The search covers 10 crystals that contain scandium, looking for a minimum direct gap of 3.5 eV within 0.1 eV. I calculated the minimum direct gap for one candidate at a time, with PBE in GPAW. The crystal structures themselves had been relaxed beforehand with a different method, LDA. Before starting, we already had the mean atomic mass for all candidates, given in the following table.

| candidate | structure | mean atomic mass (u) |
|---|---|---|
| ScAl2GaN4 | P3m1 | 28.1 |
| Sc2GaInO6 | P-3m1 | 37.0 |
| ScInN2 | Cm | 46.9 |
| Sc2TiZnO6 | R3 | 29.9 |
| SrSc2TiO6 | R3 | 32.1 |
| ScInO3 | P6_3/mmc | 41.6 |
| ScGaIn4N6 | P3m1 | 54.8 |
| Y6ScInN8 | C2/m | 50.3 |
| ScNbO4 | P-4m2 | 33.6 |
| Sc3GaO6 | R3 | 30.1 |

The choice is guided by earlier results for crystals that contain scandium: in those, a higher mean atomic mass mostly came with a smaller minimum direct gap. Starting with Sc3GaO6, the calculated minimum direct gap is 4.6 eV. Too high, so the next choice is a crystal whose mean atomic mass is higher. That is Sc2GaInO6, at 37.0 u, and it comes out at 2.4 eV. The last two results, joined by a straight line, reach the target at a mean atomic mass near 33.5 u. ScNbO4 is the nearest remaining candidate, at 33.6 u, and comes out at 2.3 eV. The rule of thumb did not hold for ScNbO4, whose value moved away from the target. The mean atomic mass is only part of the picture, and the search goes on. Since the value falls short, the next candidate is SrSc2TiO6, whose mean atomic mass of 32.1 u is lower. The result is 3.6 eV. This crystal is the answer, since its result is within the tolerance of the target.